We run UPET 0.3.1 with PET-OMAD-S on Zn (hcp) and change the share of Zn replaced by Ag until the mean nearest-neighbour distance lands on 2.8033 Å, within 0.0100 Å. The runs are limited to 0, 12.5, 62.5, 75 and 100 %, and nothing in between.

We start at 100 % and get 2.8535 Å. Starting at an end of the range, we get a value that is too high. That leaves one direction to search in. 62.5 % comes next and gives 2.7678 Å. The linear estimate from the last two runs puts the target at about 78 %. So we go to 75 %, the nearest setting we have, which gives 2.7994 Å. Close enough: the result sits within the tolerance, so the search ends here.